# Finding a crystal with a given ionisation energy among films that contain indium

The question is which of 10 films that contain indium has an ionisation energy of 5.47 eV. A tolerance of 0.05 eV is allowed. Each candidate is calculated one at a time with LAK in VASP. The geometry of each crystal was first relaxed with PBE. Each candidate's band gap was calculated before. The values are listed here.

| candidate | crystal structure | film | band gap (eV) |
|---|---|---|---|
| Al4InAs2P3(11-20) | R3m | 8.0 Å | 1.91 |
| AlGaInP3(010) | Cm | 8.0 Å | 1.97 |
| InSb(10-10) | wurtzite | 16.2 Å | 0.66 |
| Lu2YSc3In3N9(010) | – | 7 Å, Lu at the surface | 1.69 |
| InN(11-20) | wurtzite | 9.0 Å | 0.67 |
| In3AsP2(100) | I-4m2 | 8.5 Å | 1.55 |
| AlInAs2(11-20) | R3m | 8.4 Å | 1.71 |
| Ga2In3As5(100) | I-4m2 | 6.4 Å | 0.72 |
| InP(110) | zinc blende | 10.5 Å | 1.67 |
| In5Sb3As2(100) | I-4m2 | 6.9 Å | 0.53 |

Earlier results for films that contain indium show a pattern. Those with a larger band gap mostly have a higher ionisation energy. This guides the choice. Ga2In3As5(100) is calculated first. Its ionisation energy is 5.12 eV. Too low. The next candidate needs a larger band gap. We take InP(110), at 1.67 eV. The result is 5.59 eV. Draw a straight line through the last two points. It meets the target near a band gap of 1.43 eV. In3AsP2(100) is closest, at 1.55 eV, and yields 5.43 eV. This crystal meets the target of 5.47 eV. The search stops here.